My question here is simple: what strain along [001] under uniaxial stress brings the mean nearest-neighbour distance of Ti3AlN (Pm-3m) to 2.2223 Å, give or take 0.0006 Å? To find out, I ran r2SCAN calculations in GPAW. I could only run the calculations at 0, +1.2, +2.4 and +3.6 %, so the answer has to come from those settings.

At 0 %, the result is 2.2290 Å. At the edge of the available range, the first setting gives a value above the target. The search is thus restricted to one side. Setting +2.4 % is tried next and yields 2.2194 Å.

By a straight line through the last two points, the target should lie around +1.7 %. At +1.2 %, the nearest setting, the result is 2.2222 Å. That result lies within the tolerance, so three runs were all it took.